# Finding the biaxial strain in the (11-20) plane that sets the Fermi velocity of ZrMoN2 (P-3m1)

The target is a Fermi velocity of 3.39 ×10⁵ m/s for ZrMoN2 (P-3m1), within 0.01 ×10⁵ m/s. The setting to vary is the biaxial strain in the (11-20) plane. Each run uses PBEsol in VASP 6.6.1. Before these calculations, the structures were relaxed with PBE. The choice of setting is limited to 0, +0.5, +1 and +1.5 %.

At 0 %, the first run gives 3.50 ×10⁵ m/s. Run one used an end setting and came out too high. That leaves settings on one side only. Next is +0.5 %, which gives 3.48 ×10⁵ m/s. The last step went the right way, but not far enough. The next run is at +1 %, further on. It gives 3.43 ×10⁵ m/s. Draw a straight line through the last two results. It meets the target near +1.40 %. So the next run is at +1.5 %, which gives 3.37 ×10⁵ m/s. No available setting hits 3.39 ×10⁵ m/s. It lies between the results for +1 % and +1.5 %, and both are outside the tolerance. The best is +1.5 %, with 3.37 ×10⁵ m/s. A straight line between the two results gives about +1.33 %.